Task: search 12 films with (001) faces for an electron affinity of 1.47 eV within 0.10 eV, running PBEsol in GPAW 26.7.0 for one candidate at a time. Before these calculations, the crystal structures were relaxed with PBE. From earlier calculations, the candidates have the following values of band gap.

\begin{tabular}{lrrr}
\hline
candidate & crystal structure & film & band gap (eV) \\
\hline
Rb2KI3(001) & – & 11 Å, Rb at the surface & 3.87 \\
Ba2TiO4(001) & I4/mmm & 13.5 Å & 1.82 \\
MgS(001) & rock salt & 10.4 Å & 2.86 \\
Cs2KI3(001) & – & 11 Å, Cs at the surface & 3.84 \\
SnF2(001) & P4\_12\_12 & 8.5 Å & 3.87 \\
CsI3(001) & Pnma & 10.5 Å & 1.79 \\
Sn(001) & diamond & 10.0 Å, H-capped & 0.40 \\
AlGaO3(001) & C2/m & 22.4 Å & 1.50 \\
Ti2Ge3O10(001) & – & 7 Å, Ti at the surface & 1.39 \\
LiInO2(001) & I4\_1/amd & 9.5 Å & 0.93 \\
ZrGeSO3(001) & – & 11 Å, S at the surface & 0.98 \\
NaBiSe2(001) & Fd-3m & 15.1 Å & 1.31 \\
\hline
\end{tabular}

Use the trend found earlier for films with (001) faces: a larger band gap mostly means a smaller electron affinity.

The first candidate is Cs2KI3(001), with an electron affinity of 1.19 eV. To bring the value up, we choose a smaller band gap. Ba2TiO4(001) has 1.82 eV and gives 1.47 eV. This is the one looked for. It agrees with 1.47 eV within the tolerance.